Our question is simple to state: what share of Zn replaced by Cd brings the band gap of MgZn3O4 (Pm) to 1.247 eV, to within 0.060 eV? Calculations with r2SCAN in GPAW 26.7.0 will tell us. Runs are available at 0, 33.3, 66.7 and 100 % and at no other settings.

We start at 0 % and get 1.809 eV. The value from the first run, made at the end of the range, is too high. The remaining settings all lie on one side, so 33.3 % comes next. It yields 1.244 eV. This lies within the tolerance, so we are done. An interpolation between the runs puts the exact target of 1.247 eV at about 33.1 %.